**Finding the biaxial strain in the (11-20) plane at which Ti8C5 (R-3m) reaches a target volume per atom**

We look for the biaxial strain in the (11-20) plane at which Ti8C5 (R-3m) has a volume per atom of 12.15 Å³. A difference of 0.02 Å³ is allowed. The runs use r2SCAN+D3(BJ)-ATM in the unnamed plane-wave code. We can only run the calculation at -1, -0.5, 0, +0.5 and +1 %. No other settings are available.

We begin with 0 % and obtain 12.23 Å³.

The last run gives a value that is too high. The next setting follows from the fact that stretching a crystal usually gives it more volume. It is -0.5 %, and it gives 12.14 Å³.

The value matches 12.15 Å³ within the tolerance, and no further run is needed.